Finding the biaxial strain in the (0001) plane at which Mo2TeSeS2 (P3m1) reaches a target volume per atom

Which biaxial strain in the (0001) plane gives Mo2TeSeS2 (P3m1) a volume per atom of 20.9 Å³, allowing 0.1 Å³? The answer comes from calculations with rVV10, run in the unnamed plane-wave code. Runs can only be done at -0.5, 0, +0.5 and +1 %. Nothing in between is available.

The first run, at +1 %, gives 21.4 Å³. The value so far is too high. Since stretching a crystal usually gives it more volume, the next run moves to +0.5 %, which gives 21.3 Å³. Right direction, but too short a step. The run at 0 %, further on, yields 21.1 Å³. A straight line through the two latest runs crosses the target at about -0.50 %. The run at -0.5 %, nearest to this, gives 20.9 Å³. This lies within the tolerance, and the search ends.